Selecting one of the crystals that contain nickel by its mean nearest-neighbour distance

A mean nearest-neighbour distance of 2.4306 Å, within 0.0080 Å, is sought among 10 crystals that contain nickel. Candidates are calculated one after another with PBE in SIESTA. The table lists the candidates with their known mean atomic mass.

| candidate | structure | mean atomic mass (u) |
|---|---|---|
| Co2NiIr | P4/mmm | 92.19 |
| FeNiPt2 | P4/mmm | 126.17 |
| NiRu3Si8 | R-3m | 48.88 |
| NiCuRu2 | Pmmm | 81.09 |
| In2Ni3 | R-3m | 81.14 |
| NiIrRu2 | Pmm2 | 113.26 |
| Ni3PtGe4 | Pm | 82.71 |
| Ni2Cu3AgSn2 | R3m | 81.66 |
| Co3NiSi4 | R3 | 43.48 |
| BaNi2As2 | C2/m | 80.91 |

Earlier results for crystals that contain nickel show that those with a higher mean atomic mass mostly have a larger mean nearest-neighbour distance. This trend guided the choice of candidates. First, BaNi2As2 is tried. It gives a mean nearest-neighbour distance of 2.5883 Å. This lies above the target. A lower mean atomic mass is needed. Co3NiSi4 has 43.48 u and gives 2.3317 Å. A straight line through the last two results puts the target at a mean atomic mass of about 57.91 u. Of the remaining candidates, NiRu3Si8 comes nearest, with 48.88 u. It gives 2.4254 Å. The crystal meets the condition. The search took three runs.